The volume per atom should be 20.1 Å³, within 0.2 Å³. Candidates: 11 crystals of space group P3m1, calculated in turn with Tersoff in LAMMPS 22 Jul 2025. The table lists the mean atomic mass, known beforehand, for each candidate.

```
candidate,mean atomic mass (u)
SiGe3,61.49
Si5Ge3,44.79
SiGe,50.36
Si2Ge,42.93
SiGe11,68.92
Si7C,26.08
Si5Ge7,54.07
SiGe5,65.21
Si15Ge,30.87
Si7C5,21.39
Si7Ge9,53.14
```

In earlier results for crystals of space group P3m1, mean atomic mass and volume per atom mostly rise together: a higher mean atomic mass goes with a larger volume per atom. The next candidate is chosen on that basis.

The search starts at Si7C, which gives a volume per atom of 17.5 Å³. To bring the value up, Si2Ge is chosen for its higher mean atomic mass (42.93 u). Result: 20.8 Å³. To bring the value down, Si15Ge is chosen for its lower mean atomic mass (30.87 u). Result: 20.2 Å³. This crystal matches the target within the tolerance, which ends the search after three runs.